## Tuning the transverse strain of Zr2HfN3 (P-3m1) by strain along [11-20] under uniaxial stress

For Zr2HfN3 (P-3m1), the strain along [11-20] under uniaxial stress is sought at which the transverse strain equals 0.73 % to within 0.07 %. The runs are done with PBEsol in VASP 6.6.1. Runs are available only at -2.4, -1.2, +1.2 and +2.4 %.

A first calculation at +2.4 % yields -0.66 %. It is known that a crystal that is stretched in one direction usually shrinks across it. The value so far being too low, -1.2 % was chosen next and gave 0.36 %. A linear estimate points to roughly -2.5 %, so the next run is at the nearest setting, -2.4 %. It gives 0.72 %. The value is close enough to the target, so no further run is needed. The search took three runs.